### A crystal with the wanted band gap, picked from crystals of space group C2/c

We want a crystal with a band gap of 2.1 eV, within 0.2 eV, from a list of 10 crystals of space group C2/c. Method: PBEsol, program: GPAW, one candidate per run.

Earlier calculations give the formation energy for all candidates, collected in this table.

```json
[
  {"candidate": "PdSb2", "formation energy (eV/atom)": -0.22},
  {"candidate": "ScInSi2O7", "formation energy (eV/atom)": -2.74},
  {"candidate": "LuTaO4", "formation energy (eV/atom)": -3.27},
  {"candidate": "Co2Os", "formation energy (eV/atom)": 0.05},
  {"candidate": "SrTe2C2N2", "formation energy (eV/atom)": -0.10},
  {"candidate": "K2HfF6", "formation energy (eV/atom)": -3.43},
  {"candidate": "Pb2TeO5", "formation energy (eV/atom)": -1.21},
  {"candidate": "PdP2", "formation energy (eV/atom)": -0.49},
  {"candidate": "TaP4", "formation energy (eV/atom)": -0.38},
  {"candidate": "Pb2TeS5", "formation energy (eV/atom)": -0.15}
]
```

The choice is guided by earlier results for crystals of space group C2/c, where a higher formation energy mostly came with a smaller band gap. Starting with PdSb2: 0.0 eV. That falls short. Trying a lower formation energy with Pb2TeO5 (−1.21 eV/atom) gives 2.0 eV. That settles it: this is the crystal we were looking for.